# The strain along [1-100] under uniaxial stress at which MoSi2 (P6_222) reaches a given mean nearest-neighbour distance

Using PBEsol in VASP 6.6.1, we look for the strain along [1-100] under uniaxial stress that gives MoSi2 (P6_222) a mean nearest-neighbour distance of 2.544 Å, within 0.001 Å. Only a discrete set of settings can be examined here, namely 0, +0.8, +1.6 and +2.4 %.

We begin at 0 % and obtain 2.553 Å. A value that is too high at the very edge of the range leaves only one side to search. Of the settings on that side, +0.8 % comes next. It gives 2.550 Å.

The last two runs, joined by a straight line, point to roughly +2.40 %. At +2.4 %, the nearest available setting, the result is 2.544 Å. With this result inside the tolerance, the search is complete. It took three runs.